## Solution: choosing the biaxial strain in its plane that gives In6Se5S (single layer) its wanted ionisation energy

For In6Se5S (single layer), find the biaxial strain in its plane at which the ionisation energy comes to 6.145 eV within 0.008 eV. Each run is a calculation with r2SCAN in GPAW 26.7.0. The setting must be one of -1, 0, +1 and +2 %, as no other runs are possible.

The first run, at +1 %, gives 6.192 eV. Too high so far. A second run at 0 %, needed to see the direction, gives 6.246 eV. By a linear estimate from the last two runs, the target lies near +1.9 %. The closest setting available, +2 %, gives 6.139 eV. Here the result meets the target of 6.145 eV within the tolerance, and the search is finished.